It is to be found which of 15 crystals of four elements reaches a Debye temperature of 296.6 K to within 10.0 K. For this, SevenNet-l3i5+D3(BJ) calculations in SevenNet are run on one candidate at a time. Earlier calculations provide the volume per atom of every candidate, as shown below.

```
candidate    structure  volume per atom (Å³)
LaSc2AlO6           R3                11.559
Li2Ga2SeS3          C2                20.166
RbInH8N4          P4/n                11.138
MgZn2Cd3Te6       P3m1                32.345
ScZnInO4           R3m                12.837
MgCdSn2O6           R3                12.311
InCu2BSe4          I-4                20.459
Li4Ta3NbO12         R3                10.660
Ca2HfSnO6       P2_1/c                12.650
MgHfTiO5          C2/m                12.352
Y2HfTiO7            Cm                15.572
AlGa2InSb4          Cm                29.914
GaInCu2O4        P-3m1                12.447
Si2GeSnO8           P1                16.385
YGa2InO6         P-3m1                12.178
```

Earlier results for crystals of four elements show that those with a larger volume per atom mostly have a lower Debye temperature. This trend is used to guide the choice of candidates.

1. A first calculation was made for GaInCu2O4, giving 384.5 K.
2. The last result lies above the target, which points to a crystal with a larger volume per atom. Si2GeSnO8, at 16.385 Å³, produces 293.7 K.

Since this crystal meets the target, it is taken as the result of the search, which required two runs.